**Searching crystals that contain selenium for a target density**

The search covers 8 crystals that contain selenium. The goal is a density of 5.74 g/cm³, within 0.03 g/cm³. One by one, candidates get a PBE calculation in VASP 6.6.1.

For each candidate, the table shows its known mean atomic mass.

```
candidate	mean atomic mass (u)
Ag2HgSiSe4 (I-4)	95
Ge3SbSe (P-6m2)	84
HfPdSe4 (P-3m1)	100
Ti3Se (P6_3/mmc)	56
TiGeSn2Se6 (Fm-3m)	83
As2Se (P-3m1)	76
Sb2Se (P4/mmm)	107
NbSnSe4 (Imma)	88
```

Earlier results for crystals that contain selenium show a pattern. Those with a higher mean atomic mass mostly have a higher density. This guides the choice of the next candidate.

1. NbSnSe4 comes first. It gives 5.35 g/cm³.
2. The result is below the target. We turn to a crystal with a higher mean atomic mass: HfPdSe4, at 100 u. Its result is 6.22 g/cm³.
3. Fitting a straight line to the last two results gives a mean atomic mass of about 93 u. So Ag2HgSiSe4 is next, at 95 u. Its result is 5.91 g/cm³.

The search has not found the crystal it was after. Its mean atomic mass should be between 88 u and 95 u, judging by the results so far and by the rule that steered the search. None of the candidates not yet tried lies there. The nearest result was for Ag2HgSiSe4, at 5.91 g/cm³.